The task is to find which of 11 crystals of space group Cm has an effective hole mass of 0.125 mₑ, within 0.020 mₑ. Single-candidate runs with PBE+D3(BJ) in GPAW are used. Structures: relaxed with PBE prior to the calculations reported here. Table: minimum direct gap of the candidates, from earlier calculations.

| candidate | minimum direct gap (eV) |
|---|---|
| AlGa3AsP3 | 1.3 |
| Al2GaInO6 | 2.0 |
| MgZn3Se4 | 1.4 |
| Al5Sb2As2P | 0.9 |
| AlIn2As2P | 0.5 |
| Al8SbP7 | 0.6 |
| AlGa7As5P3 | 0.8 |
| MgZn3S4 | 2.2 |
| MgZn3O4 | 1.3 |
| Ga8SbP7 | 0.5 |
| MgZn3Te4 | 1.2 |

In earlier results for crystals of space group Cm, minimum direct gap and effective hole mass mostly rise together, with a larger minimum direct gap corresponding to a larger effective hole mass. Candidates are chosen accordingly.

AlGa3AsP3 is taken first. Result: 0.210 mₑ. This is too high, so a crystal with a smaller minimum direct gap is next: Al5Sb2As2P, with a minimum direct gap of 0.9 eV. It gives 0.329 mₑ. Contrary to the rule, Al5Sb2As2P lies further from the target than the previous candidate, so the minimum direct gap does not determine the result alone. Since the result exceeds the target, the search turns to AlGa7As5P3, whose minimum direct gap is smaller, at 0.8 eV. Its result is 0.125 mₑ. This crystal satisfies the tolerance for the target value 0.125 mₑ, which ends the search after three runs.